**Candidates for a target maximum gap near the Fermi level among germanium-doped crystals that contain phosphorus**

Among 9 germanium-doped crystals that contain phosphorus, one with a maximum gap near the Fermi level of 0.57 eV, within 0.03 eV, is sought. Calculations use LDA in CP2K, one candidate per run.

For each candidate, distance to the site's neighbours is already available from earlier calculations:

\begin{tabular}{lrrr}
\hline
candidate & crystal structure & defect & mean distance to neighbours (Å) \\
\hline
Al5AsP4 & R3m & Ge-doped, cell of 30 atoms & 2.4121 \\
Al2GaBP4 & Pmm2 & Ge-doped, cell of 32 atoms & 2.4066 \\
Al2BAsP2 & I-4m2 & Ge-doped, cell of 30 atoms & 2.4655 \\
Al2AsP & P3m1 & Ge-doped, cell of 32 atoms & 2.4316 \\
ZnSiAsP & Cc & Ge-doped, cell of 32 atoms & 2.3544 \\
P3N5 & Imm2 & Ge-doped, cell of 32 atoms & 1.7711 \\
Al4Sb2AsP & R3m & Ge-doped, cell of 32 atoms & 2.4372 \\
ZnSiP2 & I-42d & Ge-doped, cell of 32 atoms & 2.2988 \\
Ga7As2P5 & R3m & Ge-doped, cell of 42 atoms & 2.3824 \\
\hline
\end{tabular}

Earlier results for germanium-doped crystals that contain phosphorus show that a larger distance to the site's neighbours mostly goes with a smaller maximum gap near the Fermi level. This guides the choice among germanium-doped crystals that contain phosphorus.

The first candidate is Ge-doped Al2AsP, with a maximum gap near the Fermi level of 1.38 eV. The last value is too high. Moving to a larger distance to the site's neighbours, the next candidate is Ge-doped Al2BAsP2, with 2.4655 Å. It gives 0.58 eV. With 0.58 eV, Ge-doped Al2BAsP2 meets the target of 0.57 eV.